The aim here is to find the strain along [001] under uniaxial stress at which Mo4TeSe7 (Cm) has a band gap of 1.120 eV, within 0.009 eV. The calculations use GFN1-xTB in tblite. All geometries were relaxed with r2SCAN+D3(BJ) first, and the values here were calculated on those. The available runs cover -1, 0, +1 and +2 %, and nothing in between or beyond.

The search begins at +1 %, with a result of 1.054 eV. This is too low. A single run can't tell us which way to move, so the next run is at +2 %, giving 0.991 eV. A straight line through the last two runs reaches the target at about 0.0 %. The nearest available setting is 0 %, which gives 1.115 eV. That counts as a match for the target, and the search ends here after three runs.